For WMoSe4 (P-6m2), the biaxial strain in the (0001) plane was varied to bring the mean nearest-neighbour distance to 2.5355 Å, within 0.0020 Å. Each run was an LDA calculation in SIESTA. Calculations could be done only for the settings -1.2, 0, +1.2 and +2.4 %, and no values between or beyond these were available.

The first setting tried was +2.4 %, and the result was 2.5474 Å. At this point the value was too high. From physics, stretching a crystal usually moves its atoms apart. Following this, +1.2 % was run next and gave 2.5392 Å. Since the last step moved toward the target without reaching it, the next run was made further on, at 0 %, and gave 2.5316 Å. The search stopped with no setting inside the tolerance. Between the neighbouring settings 0 % and +1.2 % the result passed 2.5355 Å, but neither point was near enough. The closest was +1.2 %, which gave 2.5392 Å. Drawing a straight line between the two results gave roughly +0.6 % for the target.